Share of Cd replaced by Mg required for a given heat capacity at 300 K of CdTe (wurtzite)

The share of Cd replaced by Mg is sought at which CdTe (wurtzite) has a heat capacity at 300 K of 24.40 J/(K·mol of atoms), with a tolerance of 0.04 J/(K·mol of atoms). Calculations with PBEsol in VASP decide the question. Only the settings 0, 25, 50, 75 and 100 % can be computed.

The search begins at 75 %, where the value obtained is 23.72 J/(K·mol of atoms). The value falls short of the target, and the direction of the dependence is not yet known. A second run at 100 % gives 23.50 J/(K·mol of atoms). The last step went the wrong way, so the next run is at 25 %, on the other side. It gives 24.16 J/(K·mol of atoms). The change was in the correct direction but too small. Continuing to 0 % gives 24.39 J/(K·mol of atoms). The deviation from 24.40 J/(K·mol of atoms) is within the tolerance. The search is complete after four runs.